**Searching crystals that contain zinc for a chosen formation energy**

Which of 9 crystals that contain zinc has a formation energy of -0.6749 eV/atom, within 0.0500 eV/atom? We answer this by calculating the formation energy with r2SCAN in VASP, one candidate after the other.

The table below lists the mean atomic mass of each candidate, which is already known.

```
candidate,structure,mean atomic mass (u)
ZnBi2O6,Pmn2_1,64.4
MgZn2S3,Cc,41.9
Zn4PbTe4Se,R3m,105.8
MgZn2CdO4,P3m1,41.4
ZnCd5Te6,P31m,116.1
Sr2ZnWO6,Fm-3m,52.0
Mg3Zn3Se4O2,R32,51.4
Zn2TeS,P3m1,72.6
ZnBeGeSnP4,Ama2,48.7
```

To choose the next candidate, the workflow relies on earlier results for crystals that contain zinc: in these, a higher mean atomic mass mostly comes with a higher formation energy.

For the first candidate, ZnCd5Te6, the calculation gives -0.5583 eV/atom.

Since the value is too high, we pick Zn4PbTe4Se, whose mean atomic mass is lower at 105.8 u. The calculation gives -0.5150 eV/atom.

The result for Zn4PbTe4Se does not follow the rule of thumb and moves away from the target. We keep in mind that the mean atomic mass is not the only factor and go on. Since the value is too high, we pick Zn2TeS, whose mean atomic mass is lower at 72.6 u. The calculation gives -0.6944 eV/atom.

This is the crystal the search was looking for.